# Tuning the minimum direct gap of Rh2O3 (R-3c) through the biaxial strain in the (0001) plane

I wanted to find the biaxial strain in the (0001) plane at which Rh2O3 (R-3c) has a minimum direct gap of 0.733 eV (tolerance 0.009 eV), so I ran Quantum ESPRESSO with PBEsol at several settings. I should mention that the geometries were relaxed beforehand with PBE. Runs are possible only at -0.8, 0, +0.8 and +1.6 %.

My first run, at +1.6 %, gave 0.638 eV. The value from my first run was too low, and that run had used the last setting available in that direction. That left one side only, so I tried 0 % and got 0.779 eV. The last two runs, joined by a straight line, point to about +0.52 %. I went with +0.8 %, the closest I could do, which gave 0.728 eV. That falls within the tolerance, so I did not need further runs. It took three runs in all.

Here is the full list of runs, in the order I ran them.

```
strain (%)  minimum direct gap (eV)
1.6                           0.638
0                             0.779
0.8                           0.728
```